**Selecting one of the films that contain aluminium by its band gap**

The aim is to find, among 11 films that contain aluminium, one with a band gap of 1.34 eV ± 0.07 eV. Candidates are calculated one by one with PBEsol in VASP 6.6.1.

For each candidate, the mean nearest-neighbour distance from earlier calculations is shown in the table.

| candidate | crystal structure | film | mean nearest-neighbour distance (Å) |
|---|---|---|---|
| AlCu2Ag2(110) | I4mm | 6.3 Å | 2.53 |
| Al4Cu(110) | I4/mmm | 6.0 Å | 2.66 |
| Ti2Al3Ni(010) | – | 12 Å, Ni at the surface | 2.61 |
| Al5Sb3P2(11-20) | – | 11 Å, P at the surface | 2.48 |
| Al4BSb5(100) | Imm2 | 8.4 Å | 2.50 |
| Al2InBP4(11-20) | P3m1 | 7.5 Å | 2.21 |
| Ga3AlN4(11-20) | P3m1 | 7.9 Å | 1.88 |
| AlGaAu(110) | half-Heusler | 10.6 Å | 2.59 |
| Al2GaInSb4(11-20) | R3m | 8.8 Å | 2.68 |
| TiAlW(001) | Fmm2 | 14.0 Å | 2.65 |
| Al2Ga3AsP4(010) | Cm | 3.9 Å | 2.30 |

Earlier data on films that contain aluminium show a trend. A larger mean nearest-neighbour distance mostly comes with a smaller band gap.

The search begins with AlGaAu(110). The calculated band gap is 0.00 eV. Too low. Next is Al2InBP4(11-20), whose mean nearest-neighbour distance is smaller at 2.21 Å. The result is 1.30 eV. That is within the tolerance, so this crystal is the one sought. The search took two runs.